The goal was to identify which of 13 crystals that contain aluminium has a formation energy of −0.940 eV/atom to within 0.100 eV/atom. For this purpose, the formation energy was calculated with PBEsol in VASP, one candidate after another. The table below lists the mean nearest-neighbour distance of each candidate, as known from earlier calculations.

| candidate | mean nearest-neighbour distance (Å) |
|---|---|
| TiAlCo (I4mm) | 2.4829 |
| Al7InP8 (R3m) | 2.3743 |
| AlIn3C2O2 (P3m1) | 2.0906 |
| TiNbAl2Rh4 (Pmm2) | 2.5824 |
| Al2O3 (R3m) | 1.8681 |
| BeAl2SiAs4 (I-42m) | 2.3341 |
| SrAl2 (cubic Laves) | 3.0669 |
| La2YAlO6 (P2_1) | 2.0159 |
| La2Al3Ga3Pd4 (P6/mmm) | 2.7034 |
| ScAl2GaN4 (P4mm) | 2.0124 |
| Al2GaN3 (Immm) | 2.0303 |
| Al3In5P8 (C2/m) | 2.5662 |
| Al6Pt3Ir (P3m1) | 2.5078 |

Among crystals that contain aluminium, earlier results indicate that a larger mean nearest-neighbour distance is mostly accompanied by a higher formation energy. This relation was used to select the next candidate. The search started with TiAlCo, whose formation energy comes out as −0.465 eV/atom. This is above the target, so we turned to a crystal with a smaller mean nearest-neighbour distance, namely BeAl2SiAs4 (2.3341 Å), which gives −0.291 eV/atom. Contrary to the rule of thumb, the result for BeAl2SiAs4 moved away from the target, indicating that the mean nearest-neighbour distance is not the sole factor, and the search continued with the remaining candidates. As the value lies above the target, the search continued with AlIn3C2O2, which has a smaller mean nearest-neighbour distance of 2.0906 Å and gives −0.253 eV/atom. Against the rule of thumb, AlIn3C2O2 yields a value further from the target, so the mean nearest-neighbour distance alone cannot account for the trend. We continued with the candidates still left. As the value lies above the target, the search continued with Al2O3, which has a smaller mean nearest-neighbour distance of 1.8681 Å and gives −3.041 eV/atom. A straight line through the last two results puts the target at a mean nearest-neighbour distance of about 2.0358 Å. Of the candidates left, Al2GaN3 comes nearest, with 2.0303 Å. It gives −0.981 eV/atom. With agreement within the tolerance, this crystal is the one sought, found after five runs.